To find out which biaxial strain in the (001) plane brought the volume per atom of AlP (zinc blende) to 20.518 Å³ (within 0.030 Å³), I did a series of calculations in UPET with PET-OMat-S. Only the settings -1.6, -0.8, 0, +0.8 and +1.6 % were available for runs, so I could not check anything in between.

Starting at 0 %, I got 20.890 Å³. Since stretching a crystal usually gives it more volume and the current value was too high, the next run went to -0.8 %. That run gave 20.712 Å³. The last two runs, joined by a straight line, pointed to about -1.67 %. The closest setting I could use was -1.6 %, and it gave 20.534 Å³. Since that was close enough to 20.518 Å³, no further runs were needed.